The aim was to find the biaxial strain in its plane at which the minimum direct gap of Pt4SeS7 (single layer) reached 1.914 eV, within 0.009 eV. This was answered with r2SCAN calculations in GPAW. No runs were possible between or beyond the listed settings, which were 0, +0.5, +1 and +2 %.

A first run at 0 % gave 2.090 eV. With the first run already at the end of the available settings and its result too high, only one side was left to search. The run at +1 % followed and gave 2.015 eV. A linear estimate from the last two runs put the target at about +2.35 %. The run was made at +2 %, the nearest available, and gave 1.915 eV. That met the target of 1.914 eV within the tolerance, so the search stopped.